# Finding the pressure that gives BaNaTiBiO6 (F-43m) a chosen lattice parameter a

For BaNaTiBiO6 (F-43m), the question is at which pressure the lattice parameter a reaches 7.986 Å, within 0.009 Å. Calculations with r2SCAN+D3(BJ)-ATM in the unnamed code answer it one run at a time. The calculations can only be carried out at a fixed set of settings, namely 0, 3, 6 and 12 GPa.

We begin at 0 GPa, which gives 8.077 Å. The value so far is too high. Since pressure usually shortens the lattice parameters, the next setting to try is 3 GPa, on the side this points to. It gives 8.028 Å. The last two points, joined by a straight line, suggest about 5.6 GPa. So the next run is at 6 GPa, the nearest setting, with a result of 7.983 Å. This result is within the tolerance, which brings the search to an end.